## Setting the formation energy of GeSn3O8 (P2/m) by share of Sn replaced by Zr

The question is at which share of Sn replaced by Zr the formation energy of GeSn3O8 (P2/m) reaches -2.048 eV/atom, within 0.070 eV/atom. I answered it with PBEsol calculations in SIESTA 5.4.2. At the moment the only settings I can compute are 0, 33.3, 66.7 and 100 %.

At 100 %, the first result is -3.005 eV/atom. My first run sat at the very end of the available settings. Its value came out too low. So the search can only move in one direction. I ran 66.7 % next. The result is -2.524 eV/atom. A straight line through the last two runs reaches the target at about 34 %. The nearest available setting is 33.3 %, which gives -2.054 eV/atom. That is within the tolerance, so the search stops here.